Which of 10 films with (001) faces that contain tungsten has a work function of 5.813 eV, within 0.040 eV? We calculate the work function one candidate at a time with r2SCAN in VASP.

The mean nearest-neighbour distance of each candidate is known from earlier calculations, as listed below.

\begin{tabular}{lrrr}
\hline
candidate & crystal structure & film & mean nearest-neighbour distance (Å) \\
\hline
ReW3Mo2(001) & – & 13 Å, Re at the surface & 2.6662 \\
WMo2Si6(001) & C222 & 13.2 Å & 2.5064 \\
W3Mo2(001) & C2/m & 10.0 Å & 2.6476 \\
IrW(001) & Pmma & 4.8 Å & 2.6612 \\
W2MoSi6(001) & C222 & 19.8 Å & 2.5161 \\
ReW2(001) & Fmmm & 13.3 Å & 2.6681 \\
WMo(001) & Imma & 13.3 Å & 2.6863 \\
TaW3Si8(001) & C2/m & 11.9 Å & 2.5484 \\
AgW2(001) & Fmmm & 13.9 Å & 2.7140 \\
Ti2NbWO8(001) & Immm & 10.2 Å & 1.9199 \\
\hline
\end{tabular}

Among films with (001) faces that contain tungsten, a larger mean nearest-neighbour distance has mostly gone with a larger work function in earlier results, and this guides the search. We start with TaW3Si8(001), whose work function comes out as 4.370 eV. The result falls short of the target. Next is AgW2(001), with a larger mean nearest-neighbour distance of 2.7140 Å, which yields 5.828 eV. This crystal fulfils the requirement, and the search is complete after two runs.